Adjusting biaxial strain in the (0001) plane to set the minimum direct gap of GaP (wurtzite)

For GaP (wurtzite), the biaxial strain in the (0001) plane giving a minimum direct gap of 1.418 eV, within 0.010 eV, was sought. The runs used AM05 in Elk. Before these calculations, all structures had been relaxed with PBE. Runs were available for -1.5, -1, -0.5 and 0 %, and only for these.

A first run was made at 0 %. It gave 1.251 eV. Next came -1 %, which gave 1.417 eV. It was chosen because the first run, made at an extreme setting, had given a value that was too low, leaving settings on one side only. With this the target of 1.418 eV was met within the tolerance, and the search stopped.